Using Quantum ESPRESSO with PBEsol, we search for the pressure giving TiCr3Mo4N8 (P3m1) a lattice parameter c of 21.61 Å, within 0.01 Å. Any run has to use one of 0, 2, 4, 6 and 8 GPa.

At 0 GPa, the first result is 21.63 Å.

So far the result is too high. Given that pressure usually shortens the lattice parameters, 2 GPa is the natural next step, and it gives 21.60 Å. The target of 21.61 Å is thus met within the tolerance after two runs.